The task is to find the biaxial strain in the (10-10) plane at which AuPd (R-3m) has a density of 16.108 g/cm³, to within 0.008 g/cm³. I use PET-OMAD-S in UPET 0.3.1 for the runs. Runs are possible at -1.5, -1, -0.5 and 0 %, and at no settings outside this list.

At 0 %, the first calculation yields 16.053 g/cm³. So far the result has been too low. Stretching a crystal usually lowers its density, which is why I chose −0.5 % for the next run. The result was 16.107 g/cm³. The search is complete after two runs, as the result falls within the tolerance.